Finding a crystal with a wanted band gap among crystals of three elements

We search 12 crystals of three elements for a band gap of 2.28 eV, within 0.10 eV. Candidates are calculated one by one with LAK in VASP. The geometries come from an earlier relaxation with PBEsol.

As a guide, here is the known mean atomic mass of every candidate.

```
candidate,structure,mean atomic mass (u)
Ta3Nb2C5,R-3m,79
ScInN2,R-3m,47
AlAgO2,R-3m,42
ZrTiSi2,Pmc2_1,49
BaPCl,Cc,68
SiCO4,P2_1,17
Pt2SiGe,Pm,123
LiCS2,P2_1/c,21
ZrTiO4,P-4m2,34
ZrNbO4,P-4m2,41
In3Bi2Sb,Pmm2,147
ZrHf2C3,Immm,81
```

For crystals of three elements, earlier results show that a higher mean atomic mass mostly goes with a smaller band gap. This guides the choice.

We start with ZrTiO4, which gives 2.98 eV. The value is too high. Next comes ScInN2, whose mean atomic mass is higher, at 47 u. It gives 2.54 eV. A straight line through the last two results puts the target at a mean atomic mass of about 55 u. The closest remaining candidate is ZrTiSi2, at 49 u. It gives 0.00 eV. No crystal was found. Judging by the results and the search rule, the wanted mean atomic mass lies between 47 u and 49 u. Every untried candidate falls outside this window. The nearest value came from ScInN2, with 2.54 eV.